ZrN (rock salt): Debye temperature against share of Zr replaced by Sc

Question: at which share of Zr replaced by Sc does the Debye temperature of ZrN (rock salt) reach 905 K, within 10 K? Calculations with PBEsol in VASP answer it. Settings are limited to 0, 25, 50, 75 and 100 %.

A first run at 75 % yields 856 K. The result is too low. To find the direction, a second run is made at 25 %, which gives 727 K. A straight line through the two latest runs hits the target at about 94 %. At 100 %, the nearest available setting, the result is 903 K. This meets the target of 905 K within tolerance, and no further runs are needed.